We search 16 films that contain tin for one with a minimum direct gap of 0.902 eV. A deviation of up to 0.100 eV is accepted. Each candidate is calculated in turn with r2SCAN in the unnamed code. Earlier calculations give the mean nearest-neighbour distance of each candidate. The table lists them.

| candidate | crystal structure | film | mean nearest-neighbour distance (Å) |
|---|---|---|---|
| Be5Sn5As4P6(110) | – | 10 Å, As at the surface | 2.25 |
| ZnSnO3(001) | C2/m | 11.8 Å | 1.94 |
| Ag2SnTe2Se(010) | Cmc2_1 | 20.1 Å | 2.68 |
| WSnO4(110) | I4_1md | 9.5 Å | 1.86 |
| SnSeS(110) | Imma | 8.0 Å | 2.56 |
| SnSiO4(110) | C222_1 | 15.4 Å | 1.68 |
| ThPdSn(110) | half-Heusler | 14.2 Å | 2.85 |
| Ti2GeSnO8(001) | Immm | 9.8 Å | 1.89 |
| CdSn4Se5(110) | I4/m | 13.2 Å | 2.73 |
| SrSnS3(010) | Pnma | 7.7 Å | 2.51 |
| Ge2SnO6(001) | C2/c | 7.9 Å | 1.80 |
| SnO2(110) | Pbcn | 11.0 Å | 2.02 |
| IrSnSe(100) | P2_1/c | 11.8 Å | 2.50 |
| Zn2GeSnAs4(100) | I-4 | 14.4 Å | 2.45 |
| Sr2TiSnO6(100) | I4/m | 8.5 Å | 2.04 |
| Sn3N4(0001) | P6_3/m | 3.5 Å | 2.01 |

Earlier results for films that contain tin help here. In them, mean nearest-neighbour distance and minimum direct gap mostly move in opposite directions. The choice of candidate follows from this. The first crystal tried is SrSnS3(010). The result is 1.651 eV. This result is too high. A crystal with a larger mean nearest-neighbour distance is tried next. That is ThPdSn(110), with a mean nearest-neighbour distance of 2.85 Å. It gives 0.194 eV. A straight line through the last two results puts the target at a mean nearest-neighbour distance of about 2.68 Å. Among the remaining candidates, Ag2SnTe2Se(010) comes nearest, at 2.68 Å. It gives 0.440 eV. The result is too low. The search moves to a smaller mean nearest-neighbour distance. The next candidate is SnSeS(110), at 2.56 Å. It yields 1.001 eV. The value meets the target of 0.902 eV. The search ends with this crystal.